The task is to find the share of Ge replaced by Si that brings the transverse speed of sound of Ge (diamond) to 4.53 km/s. A deviation of up to 0.06 km/s is accepted. We use Tersoff in LAMMPS. The calculations can be done at 0, 25, 62.5, 87.5 and 100 % only.

A first run at 62.5 % gives 3.96 km/s. This value is too low. With only one run, the direction is open. A second run at 25 % gives 3.51 km/s. The value moved away from the target. We try the other direction, at 87.5 %. It yields 4.39 km/s. Drawing a straight line through the last two results gives about 97 %. The run at 100 %, the nearest setting, yields 4.71 km/s. The search stops here with no match. The results for 87.5 % and 100 % enclose the target of 4.53 km/s, but neither is close enough. Of the two, 87.5 % is closer, with 4.39 km/s. A linear estimate puts the target at about 93 %.